We want to find the biaxial strain in the (001) plane at which ZnCd3Te4 (Cm) has a strain normal to the plane of -1.666 %, to within 0.300 %, using LDA calculations in SIESTA. Calculations are available only at the following settings: -3, -1.5, +1.5 and +3 %.

The search opens with a run at -3 %, which gives 3.374 %. The value so far is too high. Since a crystal that is stretched in a plane usually gets thinner across it, the next setting to try is -1.5 %, which gives 1.695 %.

A linear estimate from the last two points puts the target near +1.5 %, so we run at +1.5 %, the closest setting, and obtain -1.764 %. The result lies within the tolerance of the target value, so no further runs are needed.